Tuning CdF2 (fluorite) to a target density by way of the strain along [001] under uniaxial stress

The question is at which strain along [001] under uniaxial stress the density of CdF2 (fluorite) comes to 6.50 g/cm³, within 0.01 g/cm³. It is settled by PET-MAD-S 1.6 calculations run in UPET. Possible settings: -3, -2, -1 and 0 % only.

Run one is at 0 % and gives 6.41 g/cm³. Next run: −1 %, chosen because the value is too low and stretching a crystal usually lowers its density. It gives 6.43 g/cm³.

The step helped but fell short. Continuing to −2 % gives 6.46 g/cm³. By a straight line through the last two points, the target lies at about −3.3 %. The run at −3 %, the closest setting available, gives 6.50 g/cm³. Target reached within the tolerance after four runs, so no further runs are needed.